This report tracks a search among 9 crystals that contain zinc for a band gap of 1.070 eV within 0.070 eV, using PBE+U+D3(BJ) in the unnamed plane-wave code, one candidate per run.

The mean nearest-neighbour distance of each candidate is known from earlier calculations:

| candidate | structure | mean nearest-neighbour distance (Å) |
|---|---|---|
| ZnS | zinc blende | 2.3345 |
| ZnTe | zinc blende | 2.6402 |
| Mg3Zn2HgO6 | C2 | 2.0027 |
| Mg5ZnSe6 | P4/mmm | 2.6845 |
| Zn4TeS3 | P-43m | 2.3921 |
| Zn2TeS | P-4m2 | 2.4418 |
| Mg5ZnO6 | P4/mmm | 2.1020 |
| Zn4Te3S | P-43m | 2.4836 |
| ZnCdTeSe | Pmm2 | 2.5767 |

Earlier results for crystals that contain zinc show that those with a larger mean nearest-neighbour distance mostly have a smaller band gap. This guides the choice.

We start with ZnCdTeSe. Its band gap comes out as 0.615 eV.

Below target. The next candidate, Zn2TeS, has a smaller mean nearest-neighbour distance of 2.4418 Å and gives 1.069 eV.

This is the crystal that was looked for, and the search ends.